Which isotropic strain gives the target energy above the undeformed crystal in GeTe (R3m)

Runs in the unnamed code with r2SCAN are used to find the isotropic strain at which the energy above the undeformed crystal of GeTe (R3m) comes to 95 meV/atom, to within 4 meV/atom. No setting other than -5.25, -3.39, -1.38 and −1.34 % can be run.

Starting at −3.39 %, the value comes out at 37 meV/atom.

The value so far is too low. Since the energy rises as the crystal is deformed further, the next setting is −5.25 %, on the side this points to. It gives 95 meV/atom. This is close enough, and the search ends.